**Candidate search for a specified Debye temperature among crystals that contain ruthenium**

This search looked for a crystal among 15 crystals that contain ruthenium whose Debye temperature was 358 K to within 9 K. Each candidate was calculated separately with SevenNet-0 in SevenNet. Each candidate is listed below with its mean atomic mass, which was known before the search.

| candidate | mean atomic mass (u) |
|---|---|
| Al2FeRu (P4/mmm) | 52.72 |
| CoPt2RuSi4 (Pm) | 82.81 |
| NiPtRhRu (Pmmm) | 114.44 |
| Al4AgRhRu2 (R-3m) | 65.11 |
| Al2CuIrRu2 (P4/mmm) | 85.31 |
| NbRuO4 (P2_1/c) | 43.00 |
| HfTiTaRuO8 (P-1) | 53.03 |
| TaNb4Ru5 (C2/m) | 105.79 |
| Sr2ZrRuO6 (C2/m) | 46.35 |
| Ni2Pt2RhRu (C2) | 118.59 |
| Al5CoCuIrRu2 (Pm) | 65.17 |
| LuAg2RuO4 (C2/m) | 69.47 |
| CoNi2RuSi8 (Cm) | 41.84 |
| Ca3Ru2O7 (I4/mmm) | 36.20 |
| CoNiRu (Cm) | 72.90 |

In earlier results for crystals that contain ruthenium, a lower Debye temperature was mostly found where the mean atomic mass was higher. This trend guided the search.

1. The first candidate was HfTiTaRuO8, with a Debye temperature of 456 K.
2. Since the last result exceeded the target, CoPt2RuSi4 was tried next, as its mean atomic mass of 82.81 u was higher. It gave 296 K.
3. A straight line through the last two results gave about 71.27 u for the mean atomic mass at the target. The candidate left closest to this was CoNiRu, at 72.90 u, and it gave 357 K.

The tolerance was met with this crystal, and the search ended.